At which share of Se replaced by S does BiSbTeSe2 (P2/m) have a lattice parameter b of 4.098 Å, within 0.004 Å? Calculations with PBE+D3(BJ) in VASP provide the answer. It is worth keeping in mind that the runs are limited to a fixed set of settings, namely 0, 25, 50, 75 and 100 %.

Our first run is at 0 %. It gives 4.165 Å. Since the first run, made at the end of the range, gave a value that was too high, every setting that could lower it lies on the same side. We take 25 % next and find 4.139 Å. The linear estimate from the last two runs is about 64 %. The nearest available setting is 75 %, and there the value is 4.100 Å. With this value inside the tolerance, the search is complete after three runs.